**Finding the biaxial strain in the (001) plane that gives BaSrHf2O6 (P4/mmm) the required density**

We want the biaxial strain in the (001) plane at which BaSrHf2O6 (P4/mmm) has a density of 8.098 g/cm³, to within 0.009 g/cm³. The runs below use PBEsol in Quantum ESPRESSO. Only the settings -1.5, -1, -0.5 and 0 % can be used here, so any value in between has to be judged from these runs.

At 0 %, the result is 7.969 g/cm³.

At this point the result is too low. It is known that stretching a crystal usually lowers its density. Following that, the next run uses -1 %, and the value there is 8.094 g/cm³.

This falls inside the tolerance, so no further runs are needed. In total the search took two runs.